We calculate the effective electron mass of 12 crystals that contain potassium one by one with PBE in the unnamed plane-wave code until one lands within 0.050 mₑ of 0.370 mₑ. We already know the minimum direct gap of each candidate from earlier calculations, listed here.

| candidate | minimum direct gap (eV) |
|---|---|
| RbK5S6 (Amm2) | 1.730 |
| KScF4 (I-4m2) | 6.126 |
| CsKPtBr3Cl3 (R3m) | 1.667 |
| K2BaSi4 (Ima2) | 1.314 |
| KSbS2 (R-3m) | 1.407 |
| KLa2TaO6 (P4mm) | 2.297 |
| K5LiS6 (Amm2) | 1.714 |
| KLaSn2O6 (Fm-3m) | 1.123 |
| KTaO3 (cubic perovskite) | 2.782 |
| K2TaSbO6 (P4/mmm) | 1.122 |
| KHf2BiO6 (C2/m) | 3.255 |
| K3SI (R3) | 1.787 |

Among crystals that contain potassium, those with a larger minimum direct gap mostly have a larger effective electron mass, according to earlier results. We use this to choose the next candidate.

First, KLa2TaO6 yields 0.466 mₑ.

That is too high, so the next candidate has a smaller minimum direct gap: K3SI, at 1.787 eV. It gives 0.375 mₑ.

This crystal fits the target of 0.370 mₑ, and the search stops here.